# Sr3ZrHfTiO9 (Amm2): the pressure that gives a wanted lattice parameter c

Using VASP and LDA, we sought the pressure at which the lattice parameter c of Sr3ZrHfTiO9 (Amm2) comes to 16.9307 Å, with a tolerance of 0.0200 Å. No setting other than 0, 3, 6 and 12 GPa can be run.

At 0 GPa, the starting value is 17.0968 Å. With the value too high and given that pressure usually shortens the lattice parameters, the search continues at 6 GPa: 16.9247 Å. The target, 16.9307 Å, is met within tolerance, and the search ends. Between the runs, an interpolation puts exactly 16.9307 Å near 5.79 GPa.